Finding a crystal with a set band gap among crystals of space group R3

Among 11 crystals of space group R3, we looked for a band gap of 3.2 eV to within 0.1 eV, calculating one candidate at a time with PBE in CP2K. The crystal structures had been relaxed with LDA before these calculations.

Each candidate's mean atomic mass was available before the search:

```
candidate  mean atomic mass (u)
Ru4Si3Ge                   70.1
ScAl5N6                    22.0
Mg2TiGeO6                  26.5
YSc2AlO6                   30.2
Na2TaNbO6                  41.6
Mg2ZrGeO6                  30.8
Sc2AlInO6                  32.8
Li2TaSbO6                  41.3
Mg2HfGeO6                  39.6
NaLiNb2O6                  31.2
Sc2AlGaO6                  28.3
```

Earlier results for crystals of space group R3 showed that those with a higher mean atomic mass mostly have a smaller band gap. This guided the choice of candidates.

The first candidate was Mg2ZrGeO6, and its band gap came out as 4.2 eV.

Too high. The next candidate, Li2TaSbO6, had a higher mean atomic mass of 41.3 u and came out at 3.2 eV.

The result was within the tolerance, and the search ended with this crystal.